The task is to find the pressure at which H11C19 (P2_1/c) has a maximum zone-centre phonon frequency without LO shift of 3218 cm⁻¹, within 2 cm⁻¹, using PET-MAD-S 1.6+D3(BJ) calculations in UPET. The search is confined to 0, 0.5, 1 and 2 GPa, as these are the only settings at which runs can be made.

The search opens at 0 GPa, with a result of 3185 cm⁻¹. A shortfall at the very edge of the range tells us where not to look. The search therefore continues on the one remaining side with 1 GPa, which returns 3204 cm⁻¹. A linear estimate puts the target at about 1.74 GPa. With 2 GPa as the closest available setting, the calculation returns 3219 cm⁻¹. This lands close enough to the target of 3218 cm⁻¹, and the search stops there.